The mean nearest-neighbour distance of LaAlRu (Imma) should reach 2.7075 Å, within 0.0004 Å. The biaxial strain in the (001) plane needed for this is found by PET-MAD-S 1.6 calculations in UPET 0.3.1. Only the settings 0, +0.75, +1.5 and +2.25 % are accessible to the calculations.

Starting at 0 %, the result is 2.7131 Å.

With the value of the first run too high at the extreme setting, the search can proceed in one direction only. It continues with +0.75 %, giving 2.7099 Å.

By linear estimate from the last two runs, the target lies at about +1.31 %. The run at +1.5 %, the nearest setting available, gives 2.7073 Å.

This is within tolerance of the target, 2.7075 Å, and the search ends after three runs.